### Which of the crystals that contain barium has the wanted shear modulus?

We search 15 crystals that contain barium for a shear modulus of 97.8 GPa, within 4.0 GPa, calculating one candidate after another with r2SCAN as implemented in the unnamed plane-wave code.

Earlier calculations give the mean nearest-neighbour distance of each candidate, as listed below.

```
candidate          structure  mean nearest-neighbour distance (Å)
BaLaTi2O6              Fm-3m                                 2.15
BaO2                  I4/mmm                                 1.88
Ba3O                P6_3/mcm                                 2.75
BaSrMn2F12              R-3m                                 1.92
Ba2AgSbO6               I4/m                                 2.16
BaGa2                 P4/nmm                                 2.95
BaAlGe                 P-6m2                                 2.88
BaNbO3      cubic perovskite                                 2.22
BaClF                 P4/nmm                                 2.84
BaSrTiSnO6               I-4                                 2.14
Ba2AlRuO6              Fm-3m                                 2.13
Ba2InOsO6              Fm-3m                                 2.18
Ba2NbAlO6             P4/mmm                                 2.13
Ba2GaOsO6              Fm-3m                                 2.16
BaCa3Cl4F4              I4mm                                 2.59
```

Looking at earlier results for crystals that contain barium, a larger mean nearest-neighbour distance usually comes with a lower shear modulus. The search makes use of this.

The first candidate is BaAlGe, with a shear modulus of 37.7 GPa.

With the result below the target, we try BaNbO3, whose mean nearest-neighbour distance of 2.22 Å is smaller. Its result is 96.9 GPa.

That makes it the crystal the search was after, and it ends after two runs.